Solving for the share of Cd replaced by Zn at which Cd8TeSe3S4 (Pm) reaches a target volume per atom

Task: find the share of Cd replaced by Zn that brings the volume per atom of Cd8TeSe3S4 (Pm) to 28.41 Å³. The result may deviate by 0.30 Å³. We compute with PBE in the unnamed code. We can run the calculation at 0, 12.5, 50, 87.5 and 100 %, and at no other setting.

We start at 12.5 %. The result is 27.76 Å³.

The value is too low. With one run, the direction is unclear. We add a run at 0 %, with result 28.55 Å³. The result is close enough to 28.41 Å³. No further run is needed.